Adjustment of the pressure for a chosen lattice parameter c of MgGeAs2 (I-42d)

At what pressure does the lattice parameter c of MgGeAs2 (I-42d) come to 11.094 Å, within 0.020 Å? Calculations with r2SCAN in the unnamed plane-wave code provide the answer. I could run the calculations only at the following settings: 0, 1.5, 3 and 4.5 GPa.

The starting point was 1.5 GPa, where the value came out as 10.986 Å. The last result was too low, and because pressure usually shortens the lattice parameters, the following run used 0 GPa. It returned 11.103 Å. This is within the tolerance, so the search ended there after two runs.